To identify which of 13 crystals that contain magnesium reaches an effective hole mass of 0.709 mₑ, within 0.070 mₑ, the candidates are calculated in turn with HSE06 in VASP. For each candidate, the band gap from earlier calculations is shown in the table.

| candidate | structure | band gap (eV) |
|---|---|---|
| CsMg4As2P | P4/mmm | 2.0 |
| Mg2ZnCdTe4 | Cm | 2.3 |
| MgZnSe2 | Pmc2_1 | 2.9 |
| Mg3ZnTeSe2S | Amm2 | 1.8 |
| Ca2Mg4Se3S3 | P2/m | 3.6 |
| Mg2ZnAl3Sb3Te3 | Cm | 2.2 |
| MgSiSbAs | I2_12_12_1 | 1.3 |
| Mg2GaAgS4 | I-42m | 3.3 |
| MgAlNO | Pmc2_1 | 4.2 |
| Mg2CdHgTe4 | P3m1 | 1.3 |
| MgTiO3 | R3c | 5.2 |
| MgZnGaAgS4 | I-4 | 3.0 |
| KMg4As2P | P4/mmm | 1.8 |

The choice is guided by earlier results for crystals that contain magnesium, in which those with a larger band gap mostly have a larger effective hole mass.

The first candidate is Mg3ZnTeSe2S, for which an effective hole mass of 0.472 mₑ is obtained. The result falls short of the target, and a candidate with a larger band gap is therefore chosen, namely Mg2ZnCdTe4 (2.3 eV). It yields 0.402 mₑ. The result for Mg2ZnCdTe4 moved away from the target, against the rule of thumb, so the band gap is not all that counts. The search is continued. As the value is too low, MgZnGaAgS4 is calculated next, its band gap being larger at 3.0 eV. The result is 0.748 mₑ. This crystal is therefore the one sought, and the search is ended.